# Adjustment of the strain normal to the plane of Cu2HgSnSe4 (I-4) by variation of biaxial strain in the (001) plane

This section determines the biaxial strain in the (001) plane required for Cu2HgSnSe4 (I-4) to reach a strain normal to the plane of -1.439 % within 0.300 %. All runs were performed in VASP at the PBE level. No settings other than -2, -1, +1 and +2 % are accessible in the calculations.

An initial calculation at -1 % resulted in 1.298 %. As the result is too high and a crystal that is stretched in a plane usually gets thinner across it, the search was moved accordingly. With +2 %, -2.595 % was obtained.

A straight line through the last two runs reaches the target at about +1.1 %. The nearest available setting, +1 %, gave -1.284 %. This is within the tolerance of the target, and the search was ended after three runs.